## A crystal with a chosen minimum direct gap among crystals that contain selenium

There are 10 crystals that contain selenium to choose from. We want one with a minimum direct gap of 2.709 eV, give or take 0.090 eV. We calculate one candidate at a time with r2SCAN in the unnamed code. Below is the known mean atomic mass for each candidate.

```
candidate           mean atomic mass (u)
NaLiCu2Se2 (Immm)                  52.49
Nb2Pd3Se8 (Pbam)                   87.45
MgCdHg3Se5 (Imm2)                 113.33
CdHgSeS (Pmm2)                    106.01
AlInCu2SeS3 (P1)                   55.51
Be2Cd2Te3Se (C2)                   88.08
Zn3Be2SeS4 (R3m)                   42.14
ZnCd2Se3 (P3m1)                    87.85
CdSe (zinc blende)                 95.69
Mg6Se5S (C2/m)                     47.73
```

For crystals that contain selenium, earlier results show that the mean atomic mass and the minimum direct gap mostly move in opposite ways. So a higher mean atomic mass points to a smaller minimum direct gap. I chose candidates with this in mind.

The first candidate is MgCdHg3Se5. Its minimum direct gap comes out as 0.297 eV. Since the result is too low, we look for a lower mean atomic mass. Zn3Be2SeS4 has 42.14 u. Its result is 2.689 eV. The value is close enough to 2.709 eV. This crystal is the answer.